### Solution sheet: refractive index of crystals of space group Cmc2_1 that contain oxygen

We look for a crystal with a refractive index of 1.71, allowing 0.05. There are 10 candidates, all crystals of space group Cmc2_1 that contain oxygen. The calculations use PBEsol in VASP, one candidate at a time. We already have the minimum direct gap of each candidate from earlier calculations. They are listed below.

| candidate | minimum direct gap (eV) |
|---|---|
| Si2P2O | 1.48 |
| Na2SiO3 | 4.19 |
| Ti2N2O | 2.16 |
| Cs2PbO3 | 1.58 |
| Li2SnO3 | 2.08 |
| Li2SiO3 | 5.46 |
| Cu2SiO3 | 1.50 |
| Na2GeO3 | 3.32 |
| Si2As2O | 1.21 |
| Si2N2O | 4.94 |

Among crystals of space group Cmc2_1 that contain oxygen, earlier results link minimum direct gap and refractive index. A larger minimum direct gap mostly means a lower refractive index. We pick candidates on that basis.

The calculation for Na2SiO3 comes first. It gives a refractive index of 1.57.

Too low. Next is Na2GeO3, whose minimum direct gap is smaller (3.32 eV). The result is 1.65.

A linear estimate from the last two results gives a minimum direct gap of about 2.67 eV. The closest remaining candidate is Ti2N2O (2.16 eV). Its result is 2.45.

Step back over the results. The rule and the values so far bound the minimum direct gap from 2.16 eV to 3.32 eV. No untried candidate fits inside these bounds. Best value reached: 1.65, for Na2GeO3. Runs made in total: three runs.